Screening crystals that contain arsenic to match a target longitudinal speed of sound

In this example we had 14 crystals that contain arsenic and wanted to find one with a longitudinal speed of sound of 4.0 km/s, within 0.1 km/s. We calculated the longitudinal speed of sound with PBEsol in Quantum ESPRESSO, one candidate at a time.

For each candidate, the volume per atom was available from earlier calculations, and we gathered these values into the table below.

```
candidate	structure	volume per atom (Å³)
AlInAsP	Pmm2	24.0
Ga2SbAs	P-4m2	25.6
BAs	zinc blende	13.7
Y2AsPO8	I-4m2	12.6
AlIn3As4	P-43m	26.7
Al2AsP	P-4m2	21.6
HfIrAs	half-Heusler	18.7
InAs	zinc blende	28.2
TiIrAs	half-Heusler	16.9
SrCa2As2	P-3m1	29.7
B4SbAs3	P-43m	14.7
AlGa2SbAs2	Imm2	24.7
Al2GaAs2N	I-4m2	17.6
ZrRhAs	half-Heusler	18.3
```

We used a trend seen in earlier results for crystals that contain arsenic: those with a larger volume per atom mostly had a lower longitudinal speed of sound. This guided which candidate we picked.

The search started with BAs. The calculation gave 7.7 km/s. Since the value was too high, the next candidate needed a larger volume per atom. We took InAs (28.2 Å³), which gave 4.0 km/s. This crystal met the target of 4.0 km/s within the tolerance, so we stopped.